# Finding a target effective electron mass among crystals that contain tellurium

This page records a search among 13 crystals that contain tellurium for an effective electron mass of 0.17 mₑ, within 0.04 mₑ. Each candidate is calculated in turn with SCAN+rVV10 in VASP. From earlier calculations, the following values of band gap are available for the candidates:

```
candidate    structure  band gap (eV)
SrMnTeO6          P312          2.239
LiIn3Sb2Te2      P-4m2          0.383
CdAg2SiTe4       I-42m          0.486
Mg4TeS3             Cm          2.433
TeO2          P4_12_12          3.267
Mg4Te3S             Cm          2.379
InGeTe3          P-31m          0.631
Bi4Te4SO          P2/m          0.334
AlGaTe5            I-4          1.387
Al3CuP2Te2       P-4m2          0.773
ScSiTe3          P-31m          0.807
CdTe          wurtzite          0.988
Sb2Te2Se3         C2/m          0.562
```

The candidates were chosen with the help of a trend seen in earlier results for crystals that contain tellurium: where the band gap is larger, the effective electron mass is mostly larger as well.

1. LiIn3Sb2Te2 is calculated first, and its effective electron mass comes out as 0.05 mₑ.
2. With the result below the target, ScSiTe3 is calculated next, as its band gap of 0.807 eV is larger. This yields 0.51 mₑ.
3. Fitting a straight line to the last two results gives a band gap of about 0.494 eV. So CdAg2SiTe4 is next, at 0.486 eV. Its result is 0.07 mₑ.
4. Following a straight line through the last two results, a band gap of about 0.559 eV should fit. Sb2Te2Se3, with 0.562 eV, is the nearest remaining and gives 0.17 mₑ.

With 0.17 mₑ, Sb2Te2Se3 lies within the tolerance, and the search ends after four runs.